Calculations with PBEsol in the unnamed code determine the pressure that brings the band gap of KNbO3 (R3m) to 2.086 eV within 0.010 eV. Only the settings 0, 2, 4 and 6 GPa are available for runs.

Starting at 0 GPa, the result is 2.175 eV. 4 GPa is tried next, as the first run, made at the outermost setting, came out too high and left settings on one side only. Result: 2.022 eV.

By a straight line through the last two runs, the target lies at about 2.3 GPa. Run at 2 GPa, the nearest available: 2.089 eV. The search is complete after three runs, as this result lies within tolerance.

The runs described above, in order:

```
pressure (GPa),band gap (eV)
0,2.175
4,2.022
2,2.089
```